# Finding the biaxial strain in the (001) plane that gives LaCuSO (P4/nmm) a target density

For LaCuSO (P4/nmm) we ask which biaxial strain in the (001) plane gives a density of 6.365 g/cm³ within 0.010 g/cm³. The answer comes from a series of PBEsol calculations carried out in CP2K 2026.2. We can only run the calculation at the following settings: -2, -1, 0, +1 and +2 %.

The starting run at 0 % comes out at 6.303 g/cm³. So far the result is too low. We know that stretching a crystal usually lowers its density, and this tells us which side to move to. The next setting is −2 %, and it gives 6.418 g/cm³.

From the last two runs, a straight line suggests −1.1 %. We take the nearest available setting, −1 %, and obtain 6.360 g/cm³. Since this lies within the tolerance, we stop here.